Calculations with r2SCAN in the unnamed code were used to find the biaxial strain in the (001) plane that brings the minimum optical phonon frequency of GeO2 (Pbcn) to 205.8 cm⁻¹ within 0.7 cm⁻¹. Within this data set, the setting takes the values -1.5, -0.75, 0, +0.75 and +1.5 % only.

The initial calculation at +1.5 % yields 191.2 cm⁻¹.

An end setting was used first and its value is too low. Only one side is left to search, and 0 % comes next, with 199.3 cm⁻¹.

A straight line through the last two runs reaches the target at about -1.20 %. The nearest available setting is -1.5 %, which gives 205.9 cm⁻¹.

The run at -1.5 % gives 205.9 cm⁻¹, which meets the target of 205.8 cm⁻¹. The search required three runs.

The complete set of runs, in the order performed, is given in the following table.

```
strain (%)  min. optical phonon at Γ (cm⁻¹)
1.5                                   191.2
0                                     199.3
-1.5                                  205.9
```